Calculations with LDA in SIESTA were used to find the thickness of a film with (110) faces giving HgSe (zinc blende) an electron affinity of 4.7 eV, within 0.1 eV. Runs were possible only at the following settings: 4.3, 8.7, 13 and 17.4 Å.

A first run at 4.3 Å gave 4.0 eV. After the first run at an extreme setting gave a value that was too low, the search was limited to settings on one side. The result for 13 Å was 5.0 eV.

The runs at 4.3 Å and 13 Å lay on either side of the target, so 8.7 Å came next, with 4.7 eV. With this the target was reached within the tolerance. The search took three runs in total.